### Finding the thickness of a film with (111) faces that sets the mean nearest-neighbour distance of W (bcc)

Calculations with SevenNet-0 in SevenNet 0.13.0 are used to locate the thickness of a film with (111) faces at which the mean nearest-neighbour distance of W (bcc) equals 2.592 Å to within 0.008 Å. Runs are available only at 3.6, 10, 16.4 and 22.8 Å.

Run 1 at 3.6 Å: 2.359 Å. The first result, obtained at the outermost setting, is under the target. All remaining settings therefore lie in one direction, and the next run, with 16.4 Å, gives 2.605 Å. With the target bracketed by 3.6 Å and 16.4 Å, the setting 10 Å between them comes next. It yields 2.586 Å. The value falls inside the tolerance, and the search ends here.

The runs described above are summarized below in chronological order.

| thickness (Å) | mean nearest-neighbour distance (Å) |
|---|---|
| 3.6 | 2.359 |
| 16.4 | 2.605 |
| 10 | 2.586 |